Finding a target formation energy among crystals that contain lanthanum

We search among 10 crystals that contain lanthanum for one with a formation energy of -3.2640 eV/atom. A difference of 0.1000 eV/atom is allowed. Each candidate is calculated in turn with PBE in the unnamed plane-wave code. Below is the volume per atom of each candidate, as found in earlier calculations.

```
candidate   structure  volume per atom (Å³)
LaMgGa          P-62m                 25.73
KLaHf2O6         C2/m                 19.17
La2YAl3O9       P-3m1                 10.81
La2InNiSb4      P-4m2                 26.48
BaNaLaTeO6      F-43m                 14.10
NaLaHf2O6        Cmmm                 13.68
La2AlRuO6      P4/mmm                 11.85
KLaCr2O6       P4/mmm                 11.40
La2FeCoSi2      P-4m2                 20.03
LaOs4Sb12        Im-3                 24.64
```

For crystals that contain lanthanum, earlier results link volume per atom and formation energy. Where the volume per atom is larger, the formation energy is mostly higher too. This helps us pick candidates.

1. We start with La2AlRuO6. The result is -2.5991 eV/atom.
2. This is too high. So we pick a crystal with a smaller volume per atom: La2YAl3O9, with 10.81 Å³. It gives -3.2294 eV/atom.

The result is close enough to -3.2640 eV/atom, and the search stops here.